Question: which of 13 films with (100) faces that contain silicon has a work function of 4.70 eV, within 0.04 eV? The work function is calculated with PBE in VASP, one candidate at a time.

Below is the mean nearest-neighbour distance for each candidate, taken from earlier calculations.

| candidate | crystal structure | film | mean nearest-neighbour distance (Å) |
|---|---|---|---|
| BaY2Si3(100) | – | 8 Å, Y at the surface | 2.79 |
| TiIrSi2(100) | Pmn2_1 | 5.9 Å | 2.47 |
| Co2PtRuSi4(100) | – | 9 Å, Pt at the surface | 2.33 |
| CoNiSi4(100) | C2/m | 12.4 Å | 2.30 |
| IrSi(100) | Pnma | 11.1 Å | 2.40 |
| HfNi2Si2(100) | I4/mmm | 5.6 Å | 2.35 |
| Ti2Ni2SiGe(100) | Pmn2_1 | 3.7 Å | 2.38 |
| ZrSiS(100) | P4/nmm | 12.4 Å | 2.58 |
| NiIrSiGe(100) | Pmn2_1 | 5.3 Å | 2.34 |
| CoPtSiGe(100) | P2_1 | 9.6 Å | 2.38 |
| CoCuSi2(100) | Pmn2_1 | 12.0 Å | 2.27 |
| NiSi(100) | Pnma | 10.3 Å | 2.29 |
| LaPd2Si2(100) | I4/mmm | 8.6 Å | 2.58 |

In films with (100) faces that contain silicon, the work function is mostly smaller where the mean nearest-neighbour distance is larger. Earlier results show this, and we use it to choose.

1. The first candidate is LaPd2Si2(100). Its work function comes out at 3.93 eV.
2. Too low. Next comes a crystal with a smaller mean nearest-neighbour distance, CoCuSi2(100) (2.27 Å). Result: 4.70 eV.

This crystal matches the target 4.70 eV. The search stops after two runs.